The aim here is to find the biaxial strain in the (0001) plane at which the strain normal to the plane of ZrTiNb2N4 (R3m) reaches 1.20 % within 0.20 %, using PET-OMat-S calculations in UPET 0.3.1. Runs are available at -2, -1, +1 and +2 % and at no other settings, which means the setting in question can only be one of these.

The search begins at +2 %, where the result is −2.19 %. It is known that a crystal that is stretched in a plane usually gets thinner across it. With the current value too low, this pointed the search toward +1 %, and the run there gave −1.14 %. From a straight line through the last two runs, the target should be reached at about −1.2 %. The next run is therefore made at −1 %, the nearest setting available, and gives 1.17 %. This lies within the tolerance, so the search ends here after three runs.